Finding the pressure at which HfSeS (C2/m) reaches a target density

The task is to tune the pressure for HfSeS (C2/m) until its density is 7.000 g/cm³, give or take 0.040 g/cm³. Each run is an r2SCAN+rVV10 calculation in VASP. The setting is limited to a fixed set. It can take 0, 1.5, 3, 4.5 and 6 GPa, and nothing in between.

The search begins at 4.5 GPa, where the value is 7.401 g/cm³.

The current result is too high. We know that pressure raises the density. So we move to 1.5 GPa. The result there is 6.995 g/cm³.

The target of 7.000 g/cm³ is met at 1.5 GPa, with 6.995 g/cm³.

An exact value of 7.000 g/cm³ would need about 1.54 GPa, by interpolation between the runs.